It is to be found which of 11 lead-doped crystals reaches a change in volume per atom of 2.006 % to within 0.100 %. For this, MACE-MPA-0 calculations in MACE are run on one candidate at a time. For each candidate, the distance to the site's neighbours has been determined in earlier calculations. These values are collected in the table below.

```
candidate	crystal structure	defect	mean distance to neighbours (Å)
Al3Ag	Cmmm	Pb-doped, cell of 32 atoms	3.027
GaBP2	R3m	Pb-doped, cell of 28 atoms	2.540
Li2Mg	Cmcm	Pb-doped, cell of 36 atoms	3.159
AlAs	zinc blende	Pb-doped, cell of 54 atoms	2.710
AlGa3O6	R3	Pb-doped, cell of 40 atoms	2.185
Sc2InN3	Amm2	Pb-doped, cell of 24 atoms	2.310
ScAuO2	R-3m	Pb-doped, cell of 28 atoms	2.431
AlGaInSb2P	C222_1	Pb-doped, cell of 24 atoms	2.900
Al3Ga3AsP5	P1	Pb-doped, cell of 36 atoms	2.655
LaGaO3	R-3c	Pb-doped, cell of 40 atoms	2.233
Nb6AlSiC4	P-6m2	Pb-doped, cell of 48 atoms	3.050
```

In choosing candidates, use is made of earlier results for lead-doped crystals, in which a smaller change in volume per atom was mostly found where the distance to the site's neighbours was larger.

A first calculation was made for Pb-doped Li2Mg, giving -0.807 %.

Since the result was too low, Pb-doped GaBP2 was chosen next for its smaller distance to the site's neighbours of 2.540 Å. A value of 2.646 % was obtained.

A straight line through the last two results puts the target at a distance to the site's neighbours of about 2.655 Å. Of the remaining candidates, Pb-doped Al3Ga3AsP5 comes nearest (2.655 Å), and it gave 2.042 %.

Since this crystal meets the target, it is taken as the result of the search, which required three runs.